The question was which of 16 crystals that contain selenium had a minimum direct gap of 1.16 eV, within 0.07 eV. We calculated the minimum direct gap one candidate at a time, with PBE+D3(BJ) in Quantum ESPRESSO.

Here is the formation energy for each candidate, as known from earlier calculations.

| candidate | formation energy (eV/atom) |
|---|---|
| Bi2Se3 (R-3m) | -0.398 |
| In8Te3Se3S2 (P3m1) | -0.401 |
| InSbSe3 (R3m) | -0.391 |
| Al8Te3Se3S2 (Pm) | -0.552 |
| In4Se3S (R3m) | -0.505 |
| InSeBr (Pnma) | -0.678 |
| Al4Se3S (P3m1) | -0.714 |
| Cs2HgSe (Heusler) | -0.801 |
| In8Te2Se3S3 (P3m1) | -0.442 |
| BiSb3Te2Se4 (Pm) | -0.219 |
| Sn2SeS3 (Pmc2_1) | -0.489 |
| In8TeSe6S (R3m) | -0.459 |
| In2TeSe (Cm) | -0.360 |
| Cd2TeSe (R3m) | -0.425 |
| Al4TeSe2S (P3) | -0.617 |
| In8Te3Se3S2 (Pm) | -0.411 |

Among crystals that contain selenium, earlier results showed a higher formation energy mostly going with a smaller minimum direct gap, and that guided which candidate we picked.

The first candidate was Cd2TeSe, and its minimum direct gap came out as 0.21 eV. The value was too low. Next came Al4TeSe2S, a crystal with a lower formation energy (-0.617 eV/atom), and it gave 1.20 eV. That matched the target of 1.16 eV, and the search ended after two runs.